Question: which of the 12 crystals of two elements has a mean nearest-neighbour distance of 2.700 Å, within 0.020 Å? I calculate the mean nearest-neighbour distance with PBEsol in VASP 6.6.1, one candidate at a time. The candidates with their known mean atomic mass:

```
candidate           mean atomic mass (u)
Al3Pt5 (Pbam)                        132
Nb2Mo (P-3m1)                         94
CrPt3 (Cu3Au type)                   159
AlPt (R-3m)                          111
Zn3Mo (Cu3Au type)                    73
GeC3 (Imm2)                           27
CdSe (rock salt)                      96
V3Mo (Fm-3m)                          62
AlFe7 (I4/mmm)                        52
CdAg (Fd-3m)                         110
VNi2 (Immm)                           56
YSi (Cmcm)                            58
```

Among crystals of two elements, a higher mean atomic mass has mostly gone with a larger mean nearest-neighbour distance in earlier results, so I let the mean atomic mass guide my choice.

I start with Nb2Mo: 2.763 Å.

The result is too high. Next is Zn3Mo, with a mean atomic mass of 73 u, which is lower. It gives 2.693 Å.

This is the crystal sought. Search finished after two runs.